This record asks which of 14 crystals that contain iridium has a density of states near the Fermi level of 1.10 states/eV per atom, to within 0.04 states/eV per atom. The density of states near the Fermi level is calculated for one candidate at a time with MS2 in GPAW. Geometry relaxation was done separately with r2SCAN, and the resulting structures were used as they stood.

The candidates and their previously known mean atomic mass are listed here.

```
candidate,structure,mean atomic mass (u)
MgIr2Ge,Heusler,120.3
GaIr3,Cu3Au type,161.6
MgAlIr2,Heusler,108.9
Al3Ir,P6_3/mmc,68.3
Ir2Si,P6_3/mmc,137.5
IrPb,P6/mmm,199.7
IrRuO4,Cmmm,59.5
AlIr3,Cu3Au type,150.9
IrPb,CsCl type,199.7
InIr3,Cu3Au type,172.9
Cu3Ir,Cmmm,95.7
Rh2IrSn,I4/mmm,129.2
PtIrW2,Pmm2,188.7
Ir3Pb,Cu3Au type,196.0
```

Earlier work on crystals that contain iridium suggests that their mean atomic masses and densities of states near the Fermi level mostly rise together, a higher mean atomic mass going with a higher density of states near the Fermi level. That guided the selection here. A first calculation for Cu3Ir returns 0.56 states/eV per atom. Too low. Moving to a higher mean atomic mass, the search takes GaIr3, at 161.6 u, which returns 1.12 states/eV per atom. This crystal meets the target within the tolerance, and the search finished after two runs.